How to set the biaxial strain in the (001) plane so that Ta (bcc) reaches a chosen mean nearest-neighbour distance

We want the biaxial strain in the (001) plane at which Ta (bcc) has a mean nearest-neighbour distance of 2.8740 Å, give or take 0.0006 Å. The runs below use EAM in LAMMPS. The choice is limited to 0, +0.5, +1 and +1.5 %, so any answer has to be one of those.

The run at +0.5 % is the starting point, and it yields 2.8652 Å. At this point the result is too low. The physics helps here: stretching a crystal usually moves its atoms apart. So +1 % is the sensible next step, and it returns 2.8693 Å. A straight line through the last two runs reaches the target at about +1.57 %. The nearest available setting is +1.5 %, which gives 2.8736 Å. That meets the target within the tolerance, and the search ends here.

For reference, here are all the runs described above, in the order they were made:

```
strain (%)  mean nearest-neighbour distance (Å)
0.5                                      2.8652
1                                        2.8693
1.5                                      2.8736
```